We search for the strain along [100] under uniaxial stress that brings the volume per atom of Ga3InSbP3 (Pmm2) to 24.461 Å³, with a tolerance of 0.030 Å³. Each run uses PBE in VASP. The calculations can be set up for the following settings and no others: -2.4, -1.2, 0, +1.2 and +2.4 %.

We start at 0 % and obtain 24.149 Å³. So far the result is too low. We know that stretching a crystal usually gives it more volume. This points to +2.4 % as the next setting, which gives 24.474 Å³. This meets the target of 24.461 Å³ within the tolerance, and the search stops. Between the runs, the value of 24.461 Å³ itself is reached at roughly +2.30 %.